The aim is to find, among 11 crystals of space group C2/m, a crystal whose effective hole mass is 1.6 mₑ to within 0.1 mₑ. The effective hole mass was computed with PBE+D3 in CP2K, one candidate at a time.

From earlier calculations, the band gap of each candidate is known. We list these values here.

| candidate | band gap (eV) |
|---|---|
| Zn3Bi2S2Cl8 | 2.543 |
| CaMgCl4 | 4.639 |
| Bi4TeS5 | 0.666 |
| La2LuAlO6 | 3.725 |
| GeSnF8 | 3.043 |
| Cd3Bi2S2Cl8 | 2.582 |
| NaTlSb2S4 | 0.396 |
| Lu2AlGaO6 | 3.330 |
| NaTlSb2Te4 | 0.451 |
| AlCl3 | 5.030 |
| NaTlSb2Se4 | 0.327 |

The choice is guided by earlier results for crystals of space group C2/m: those with a larger band gap mostly also have a larger effective hole mass. Starting with GeSnF8, we obtain an effective hole mass of 3.6 mₑ. This is above the target, so we turned to NaTlSb2Se4, whose band gap of 0.327 eV is smaller. Its result is 0.2 mₑ. Since the result is too low, we moved to a larger band gap and calculated Cd3Bi2S2Cl8 (2.582 eV), obtaining 1.8 mₑ. Fitting a straight line to the last two results gives a band gap of about 2.300 eV for the target. The next candidate is Zn3Bi2S2Cl8 (2.543 eV), the nearest one remaining, which gives 1.6 mₑ. The search is complete: this is the crystal being looked for.